### Share of N replaced by P as a handle on the density of states near the Fermi level of NbN (NiAs type)

The goal is to find the share of N replaced by P at which the density of states near the Fermi level for NbN (NiAs type) comes to 0.22 states/eV per atom, within 0.01 states/eV per atom. I ran PBE calculations in VASP at several settings. For reference, the setup only allows runs at 0, 5.56, 12.5 and 25 %.

First run: 5.56 %, giving 0.25 states/eV per atom.

The value is above the target, but a single run doesn't show the direction. A second run at 0 % gives 0.21 states/eV per atom. 0 % does it, with 0.21 states/eV per atom. The target of 0.22 states/eV per atom was reached in two runs.